Target: a density of 6.401 g/cm³ ± 0.005 g/cm³ for Ba4Ta2O9 (P6_3/m), by adjusting the strain along [1-100] under uniaxial stress. Calculations: SevenNet-l3i5, SevenNet. Runs are only possible at the settings -2.4, -1.2, 0, +1.2 and +2.4 %.

At 0 %, the calculation gives 6.373 g/cm³. Stretching a crystal usually lowers its density. With the value so far too low, the search continues at -2.4 %, which yields 6.424 g/cm³. The last two runs, joined by a straight line, point to about -1.3 %. The closest setting we can use is -1.2 %, giving 6.398 g/cm³. The result lies within the tolerance, and the search ends after three runs.